We looked for a crystal among 10 crystals that contain titanium whose formation energy is -2.651 eV/atom, with a tolerance of 0.100 eV/atom. Each candidate was calculated in turn with r2SCAN in VASP.

To guide the search, the table shows the known mean atomic mass of each candidate.

```
candidate            mean atomic mass (u)
ZrTiV2Si4 (Pm)                       44.2
TiSi3O8 (I-42d)                      21.7
Ti2Mo2CN3 (R3m)                      42.7
TiFe2O4 (spinel)                     31.9
TiIn (CsCl type)                     81.3
Zr4TiO10 (Immm)                      38.2
HfTi5Ga4 (P4/m)                      69.7
TiCu7 (P-6m2)                        61.6
HfTi2VSi4Ge4 (C222)                  60.7
Zr3TiO8 (P4/mmm)                     37.5
```

Previous results for crystals that contain titanium suggest that the mean atomic mass and the formation energy tend to rise together: a higher mean atomic mass mostly means a higher formation energy. We let this guide our choice. We started with TiCu7, which gives 0.044 eV/atom. This is higher than we want, so we went to TiSi3O8, whose mean atomic mass of 21.7 u is lower. We get -3.082 eV/atom. The linear estimate from the last two results is a mean atomic mass of about 27.2 u. We chose TiFe2O4, the nearest of those left at 31.9 u, and got -2.194 eV/atom. In the end the search came up empty. To hit -2.651 eV/atom, we would need a crystal whose mean atomic mass is between 21.7 u and 31.9 u, going by the trend in our results and the rule we followed. There is no untried candidate in that range, so we stopped after three runs. The closest value we saw was -3.082 eV/atom, for TiSi3O8.